We want to find the biaxial strain in the (100) plane at which Si4Ge2SnC3 (Imm2) has an in-plane stress of 1.141 GPa, allowing a tolerance of 0.100 GPa. The calculations use r2SCAN+rVV10 in VASP. We were able to run the calculations at -1, -0.5, +0.5 and +1 %, and at no other settings.

Starting at −0.5 %, we obtain −0.679 GPa. Because more stretching needs more tensile stress, a result that is too low tells us which side of the range to try next. We therefore choose +0.5 % and obtain 0.577 GPa. Based on a linear estimate through the last two runs, the target should lie at about +0.95 %. At +1 %, the nearest available setting, the result is 1.096 GPa. The result is close enough to the target of 1.141 GPa, and the search stops after three runs.